## Finding the biaxial strain in the (110) plane that gives LaNiBN (P4/nmm) the wanted volume per atom

Problem: at which biaxial strain in the (110) plane does the volume per atom of LaNiBN (P4/nmm) reach 13.39 Å³, to within 0.02 Å³? We answer this with r2SCAN calculations in the unnamed code. Keep in mind that calculations are available only at 0, +0.8, +1.6 and +2.4 %, so the answer has to be one of these settings.

The first run, at 0 %, gives 12.98 Å³.

So far the result is too low. Recall that stretching a crystal usually gives it more volume. Following that, we try +1.6 % next and obtain 13.25 Å³.

From the last two runs, a linear estimate gives roughly +2.43 %. The closest available choice is +2.4 %, where we find 13.40 Å³.

This is within the tolerance, so the search stops here.